Target mean nearest-neighbour distance within a group of crystals that contain selenium

This entry searches 11 crystals that contain selenium for one with a mean nearest-neighbour distance of 2.6609 Å, within 0.0200 Å. Candidates are calculated one by one with MACE-MPA-0 in MACE. For every candidate, the mean atomic mass is already known. It is listed below.

```
candidate            mean atomic mass (u)
Mg2Zn2SeS3 (Amm2)                      44
Cd4Te2SeS (Pmm2)                      102
Zn2CdSe3 (Cmc2_1)                      80
MgPbSeS (Pmm2)                         86
Cd2Sn2TeSe2S (Pmm2)                    97
GaCuSe2 (P6_3/mmc)                     73
Zn6TeSe3S2 (P3m1)                      68
Sc2GeSe4 (I-4m2)                       68
CaMg3Se4 (Cm)                          54
CdPbSe2 (I4/mcm)                      119
BaSrInBiSe6 (F-43m)                   102
```

Trend for crystals that contain selenium: higher mean atomic mass, mostly larger mean nearest-neighbour distance. Used to guide the search.

First candidate: Zn2CdSe3, with 2.5246 Å.

This is too low. The next candidate is Cd2Sn2TeSe2S, whose mean atomic mass is higher, at 97 u. It gives 2.8906 Å.

The last two results, joined by a straight line, point to a mean atomic mass of about 86 u. MgPbSeS, at 86 u, is the closest left. It gives 2.6702 Å.

This crystal meets the target. Done.